### Shear strain between [001] and [110] as a control parameter for the maximum zone-centre phonon frequency without LO shift of PbSe (rock salt)

The maximum zone-centre phonon frequency without LO shift of PbSe (rock salt) was calculated with the unnamed plane-wave code at the r2SCAN level for several values of the shear strain between [001] and [110], until a value of 44.8 cm⁻¹ was reached within 0.8 cm⁻¹. The available settings are restricted to 0, +1.8, +3.6 and +5.4 %.

The search was started at 0 %, where 29.6 cm⁻¹ was found. The first run was performed at an end of the range of settings and fell short of the target. The remaining candidates therefore lay on one side only, and the calculation was repeated with +3.6 %, giving 40.8 cm⁻¹. A straight line through the last two runs reaches the target at about +4.9 %. The nearest available setting, +5.4 %, gave 44.7 cm⁻¹. This meets the target: at +5.4 %, a value of 44.7 cm⁻¹ is obtained, close to 44.8 cm⁻¹, after three runs.